This section seeks the biaxial strain in the (010) plane that brings the volume per atom of Ti3VSi2Ge2 (Pm) to 15.4 Å³, within 0.1 Å³. The calculations are done with vdW-DF-cx in SIESTA. Within this work, runs are possible at -2.4, -1.2, 0, +1.2 and +2.4 % and at no other settings.

A first run is made at 0 % and gives 15.0 Å³. It is known that stretching a crystal usually gives it more volume. With the present value too low, the next run therefore uses +2.4 %, which yields 15.4 Å³. Here the tolerance is met, and the search stops after two runs in total.